At which pressure does the volume per atom of MgTe (wurtzite) reach 33.23 Å³, within 0.20 Å³? Calculations with PBE+SOC in VASP answer this. Each candidate setting must come from this list: 0, 1.5, 3 and 6 GPa.

A first calculation at 0 GPa yields 34.51 Å³. The value so far is too high. Since pressure lowers the volume per atom, the next run moves to 3 GPa, which gives 31.99 Å³. A straight line through the last two runs reaches the target at about 1.5 GPa. The nearest available setting is 1.5 GPa, and it gives 33.13 Å³. This one is within the tolerance, and the search finishes.

The table that follows brings the runs together in the order in which we performed them.

| pressure (GPa) | volume per atom (Å³) |
|---|---|
| 0 | 34.51 |
| 3 | 31.99 |
| 1.5 | 33.13 |